Goal: a minimum direct gap of 7.74 eV (within 0.04 eV) for CaF2 (fluorite), reached by changing the pressure. Calculations were done with PBEsol in Quantum ESPRESSO. Runs were only possible at 0, 4, 8 and 16 GPa.

The first run, at 0 GPa, gave 7.50 eV. After the first run at the end of the range gave too low a value, the only settings left were on one side of it. We ran 8 GPa next. The result was 7.98 eV. Drawing a straight line through the last two results put the target near 4.0 GPa. The closest setting we could use was 4 GPa. It gave 7.76 eV. The value was within the tolerance, so we stopped after three runs.